We want the mean nearest-neighbour distance of AlPtMo6 (Pm-3) to be 2.5605 Å, within 0.0004 Å, and vary the strain along [001] under uniaxial stress to get there. The calculations use SevenNet-0 in SevenNet. Only the following settings can be run: -2, -1, 0, +1 and +2 %.

The first run, at 0 %, gives 2.5595 Å. Current value: too low. Because stretching a crystal usually moves its atoms apart, the search moves toward +2 %. Result: 2.5616 Å. From the last two results, a straight line meets the target at roughly +1.0 %. The run at +1 %, the closest available, gives 2.5604 Å. This is within the tolerance, so the search stops here.